For CdHgS2 (P3m1), the aim is to locate the pressure at which the volume per atom equals 24.4 Å³ within 0.1 Å³. The runs below were done with PBEsol in Quantum ESPRESSO. Calculations for this entry are available only at 0, 2, 4 and 6 GPa.

The opening run is made at 0 GPa and comes out at 25.1 Å³.
Given that pressure lowers the volume per atom, a result that is too high calls for a move toward 2 GPa. The run there gives 24.4 Å³.
The result lies within the allowed deviation from the target, so the search ends after two runs.